To find the pressure at which WSnTe4 (P3m1) attains a lattice parameter a of 3.69 Å, within 0.01 Å, we performed a series of rev-vdW-DF2 calculations with VASP 6.6.1. Since runs are possible only at 0, 1.5, 3 and 4.5 GPa, the answer is restricted to these values.

The first calculation, at 0 GPa, gives 3.75 Å. It is known that pressure usually shortens the lattice parameters. As the current result was too high, this pointed to 3 GPa as the next setting, and the run there gave 3.63 Å.

The straight line defined by the last two results crosses the target at approximately 1.5 GPa, so the next run was made at 1.5 GPa, the nearest available setting. It yields 3.69 Å. The result is thus within the tolerance, and the search concluded after three runs in total.